### Finding a target maximum zone-centre phonon frequency without LO shift for AgSbTeSe (P3m1) by varying the biaxial strain in the (0001) plane

Using PBE in VASP 6.6.1, we calculate the maximum zone-centre phonon frequency without LO shift of AgSbTeSe (P3m1) at several settings of the biaxial strain in the (0001) plane, looking for the one that gives 150.4 cm⁻¹ within 0.9 cm⁻¹. Runs are available at -2, -1, 0, +1 and +2 % and at no other settings.

We start at 0 % and get 146.6 cm⁻¹. Since the value is too low and one run gives no direction, we probe at +1 %. This gives 142.4 cm⁻¹. Drawing a straight line through the last two results, we expect the target near −0.9 %. We run at −1 %, the closest setting we can use, and get 150.9 cm⁻¹. This is close enough: −1 % gives 150.9 cm⁻¹, so the target of 150.4 cm⁻¹ is met after three runs.

Below is the full list of runs from the steps above, kept in the order in which they were made.

\begin{tabular}{lr}
\hline
strain (\%) & max. phonon at Γ, no LO shift (cm⁻¹) \\
\hline
0 & 146.6 \\
1 & 142.4 \\
-1 & 150.9 \\
\hline
\end{tabular}